We look for the strain along [100] under uniaxial stress that brings the volume per atom of PdPt3Si4 (P-1) to 14.67 Å³, within 0.01 Å³, calculating each setting with HSE06 in the unnamed plane-wave code. We can only run the calculations at -4.5, -3, -1.5 and 0 %.

First setting: -1.5 %. Result: 14.75 Å³.

Our value is too high, and stretching a crystal usually gives it more volume. The search therefore moves to -4.5 %, where we get 14.60 Å³.

Following a straight line through the two latest results, the target should lie near -3.1 %. The run at -3 %, the nearest setting, gives 14.67 Å³.

The value lies within the tolerance of the target, so no further runs are needed.